### Setting the mean nearest-neighbour distance of ZrN (rock salt) by varying the biaxial strain in the (001) plane

We look for the biaxial strain in the (001) plane that brings the mean nearest-neighbour distance of ZrN (rock salt) to 2.2588 Å, allowing a tolerance of 0.0030 Å. The calculations use r2SCAN in the unnamed code. Since calculations could be done at -2.25, -1.5, -0.75 and 0 % only, the question must be answered among these values.

The search opens with a run at 0 %, which gives 2.2930 Å. At present the result is too high. We know that stretching a crystal usually moves its atoms apart, and this points towards -1.5 %. That setting gives 2.2586 Å. This is within the tolerance, so the search ends here. If we interpolate between the runs, we find that precisely 2.2588 Å corresponds to about -1.491 %.